At which pressure does the band gap of Li2HfPbSe4 (Pmm2) come to 0.855 eV, within 0.020 eV? G0W0@PBE calculations in VASP were used to find out. Structural relaxation had been done separately, with PBEsol. The available runs covered 0, 1, 2 and 3 GPa, and nothing in between or beyond.

The first run, at 0 GPa, gave 1.067 eV.

The initial setting was at one end of the range, and the result was too high. All remaining candidates lay on one side of it. The next run used 2 GPa and gave 0.856 eV. This satisfied the target value, 0.855 eV, within the tolerance. The search was stopped after two runs.